# Searching crystals that contain gallium for a given band gap

I searched 16 crystals that contain gallium for a band gap of 1.800 eV, with a tolerance of 0.090 eV, calculating one candidate at a time with r2SCAN in VASP.

The table below lists the volume per atom of every candidate, as known from earlier calculations.

```json
[
  {"candidate": "HfGa2MoO8 (Cm)", "volume per atom (Å³)": 12.6},
  {"candidate": "AlGaIn3P5 (R3m)", "volume per atom (Å³)": 23.5},
  {"candidate": "GaAgTe2 (Ima2)", "volume per atom (Å³)": 31.0},
  {"candidate": "LiGa2Ag (Heusler)", "volume per atom (Å³)": 16.1},
  {"candidate": "Ga3In2As4N (R3m)", "volume per atom (Å³)": 22.3},
  {"candidate": "Al3Ga3AsP5 (Cm)", "volume per atom (Å³)": 20.8},
  {"candidate": "ScGaN2 (R3m)", "volume per atom (Å³)": 13.0},
  {"candidate": "Y2Ga8Co (P4/mmm)", "volume per atom (Å³)": 17.7},
  {"candidate": "AlGa2SbN2 (P3m1)", "volume per atom (Å³)": 16.4},
  {"candidate": "Y3Al3Ga2N8 (Pm)", "volume per atom (Å³)": 13.2},
  {"candidate": "GaIn3O6 (R3)", "volume per atom (Å³)": 12.0},
  {"candidate": "GaIn5N6 (Amm2)", "volume per atom (Å³)": 14.3},
  {"candidate": "GaB2Sb2As (Imm2)", "volume per atom (Å³)": 19.6},
  {"candidate": "CaGa2P2 (P6_3/mmc)", "volume per atom (Å³)": 20.9},
  {"candidate": "V2GaBiO8 (P-1)", "volume per atom (Å³)": 11.7},
  {"candidate": "GaAuTeS (Fmmm)", "volume per atom (Å³)": 22.6}
]
```

Among crystals that contain gallium, a larger volume per atom has mostly gone with a smaller band gap in earlier results. I relied on that when picking candidates.

For GaIn3O6, my first candidate, the band gap is 2.010 eV. This is too high, so a crystal with a larger volume per atom is next: Y3Al3Ga2N8, with 13.2 Å³. It gives 1.766 eV. This crystal is the one I was searching for.